For Fe5Co3B4 (Cm), the biaxial strain in the (010) plane is varied until the density comes to 8.50 g/cm³ within 0.01 g/cm³, with each run calculated by LDA in VASP 6.6.1. We can run the calculations at -2.4, -1.6, -0.8 and 0 %, and at no other settings.

The search begins at 0 %, which gives 8.36 g/cm³. So far the result is too low. It is known that stretching a crystal usually lowers its density. Following this, the search moves to −0.8 % and obtains 8.43 g/cm³. The linear estimate through the last two points is about −1.60 %. At −1.6 %, the nearest setting available, the result is 8.49 g/cm³. This lies within the tolerance, so the search ends here.